Determination of the strain along [110] under uniaxial stress at which SnPbTeSe (P4/mmm) attains a given density

At what strain along [110] under uniaxial stress does the density of SnPbTeSe (P4/mmm) come to 7.317 g/cm³? A result within 0.010 g/cm³ is accepted, and each run is made with PBEsol in VASP. Only a limited set of settings is available for the calculations, namely -1, 0, +1 and +2 %.

At 0 %, the calculation yields 7.346 g/cm³.

It is known that stretching a crystal usually lowers its density. With the current value too high, the setting is therefore moved to +2 %, and 7.215 g/cm³ is obtained.

The target is seen to lie between the results at 0 % and +2 %, so +1 %, which lies between them, is tried next. It gives 7.280 g/cm³.

No setting meets the tolerance. The neighbouring settings 0 % and +1 % give results on either side of 7.317 g/cm³, and the nearer of them, from 0 %, is 7.346 g/cm³. Linear interpolation between the two places the target at about +0.4 %.